Finding the biaxial strain in its plane that gives PbSe (single layer) the mean nearest-neighbour distance we want

The question was at which biaxial strain in its plane the mean nearest-neighbour distance of PbSe (single layer) reaches 2.7693 Å, within 0.0020 Å. I answered it with PBEsol calculations in GPAW 26.7.0. Only 0, +1.2, +2.4 and +4.8 % are available as settings for these runs.

The run at 0 % came first, with 2.7864 Å. After the first result came back too high at an end of the range, the search could only go one way. +1.2 % was next in line and returned 2.7759 Å. Going by a straight line through the last two points, about +2.0 % should hit the target. The nearest setting, +2.4 %, gave 2.7657 Å. Neither of the adjacent settings +1.2 % and +2.4 % gets within the tolerance, although 2.7693 Å lies between what they give. The best of them is +2.4 %, with 2.7657 Å. By linear interpolation the target would be reached at about +2.0 %, which is not one of the available settings.